This section looks for the pressure at which HfB2 (P6/mmm) has a Debye temperature of 667.2 K. A deviation of 1.0 K is allowed. The calculations use PET-OMAD-S in UPET. The calculations can only be done at 0, 2.5, 5 and 10 GPa.

A first run is made at 0 GPa. It gives 654.6 K. The first result, taken at the outermost setting, was under the target. The search can only move one way from there, so 2.5 GPa followed, giving 660.3 K. Following a straight line through the last two points, the target lies near 5.5 GPa. The next run is therefore at 5 GPa. It gives 667.1 K. The result matches 667.2 K within the tolerance. So the search stops after three runs.